Which of the 10 crystals that contain scandium has a longitudinal speed of sound of 5.983 km/s, within 0.050 km/s? To answer this, candidates were calculated one after another with MACE-MPA-0 in MACE.

The following table gives the known mean atomic mass of each candidate.

```
candidate                  mean atomic mass (u)
ScAl2CNO (R-3m)                            23.5
LuYSc2Ta4O16 (C2)                          55.6
ScInCu2O4 (P-3m1)                          43.9
ScTaO4 (I-4m2)                             48.3
ScGaIn6O12 (R3)                            49.8
Sc2AlInS6 (R3)                             42.4
YScBi2O6 (R3)                              64.8
La3ScO6 (R3)                               55.8
Sc5NiSb3 (P6_3/mcm)                        72.1
ScPbO3 (cubic perovskite)                  60.0
```

The selection relied on a trend seen in earlier results for crystals that contain scandium, in which a higher mean atomic mass usually accompanies a lower longitudinal speed of sound. For the first candidate, ScInCu2O4, the calculation gave 5.684 km/s. Since the value was too low, Sc2AlInS6 was calculated next, its mean atomic mass of 42.4 u being lower. The result was 6.005 km/s. As the value lies within the tolerance, this is the crystal sought, found after two runs.